We determine the biaxial strain in its plane for which the minimum optical phonon frequency of BN (single layer) equals 791.76 cm⁻¹ within 0.70 cm⁻¹, and we do so by running PET-OMat-S calculations in UPET 0.3.1. Only the settings -1, 0, +1 and +2 % are open to us for calculations.

We start at -1 % and obtain 778.07 cm⁻¹.
I start at one end of the range, and the result falls short. This leaves settings on one side only. With 0 %, the value becomes 784.86 cm⁻¹.
A linear estimate from the last two points puts the target at about +1.0 %. The closest setting available is +1 %, and it yields 789.40 cm⁻¹.
The direction is right but the step is too small. At +2 %, further along, the result is 792.02 cm⁻¹.
The search stops here, with four runs in total, because this value matches 791.76 cm⁻¹ closely enough.